To find an electron affinity of 5.04 eV within 0.10 eV among 9 films with (010) faces that contain oxygen, the candidates are calculated one by one with PBEsol in GPAW. The crystal structures used in these calculations had previously been relaxed with PBE. The table below lists the band gap of every candidate, taken from earlier calculations.

| candidate | crystal structure | film | band gap (eV) |
|---|---|---|---|
| HfSnO4(010) | P2_1/m | 5.2 Å | 1.55 |
| NaNO2(010) | Imm2 | 13.7 Å | 1.91 |
| Zr2HfO6(010) | – | 8 Å, Hf at the surface | 2.15 |
| Ge2N2O(010) | Cmc2_1 | 5.8 Å | 1.50 |
| ZrO2(010) | – | 8 Å, Zr at the surface | 2.23 |
| SnSiO4(010) | Cmmm | 13.0 Å | 1.38 |
| Zr2SnO6(010) | – | 8 Å, Sn at the surface | 1.59 |
| HfTiO4(010) | P2_1/m | 5.5 Å | 3.62 |
| Ta2O5(010) | Cmmm | 19.7 Å | 0.71 |

For films with (010) faces that contain oxygen, earlier results indicate that the band gap and the electron affinity mostly move in opposite directions: a larger band gap tends to accompany a smaller value of electron affinity. The choice of candidates follows this.

For HfTiO4(010), the first candidate, the calculation gives 3.80 eV. The result lies below the target. The search therefore moves to Zr2HfO6(010), whose band gap is smaller at 2.15 eV, and obtains 1.85 eV. The calculation for Zr2HfO6(010) did not bring the result closer to the target, which shows that factors other than the band gap play a part. The search goes on. To raise the value, the next candidate is Ta2O5(010), with a smaller band gap of 0.71 eV. Its result is 4.98 eV. The crystal therefore meets the requirement, and no further candidate is examined.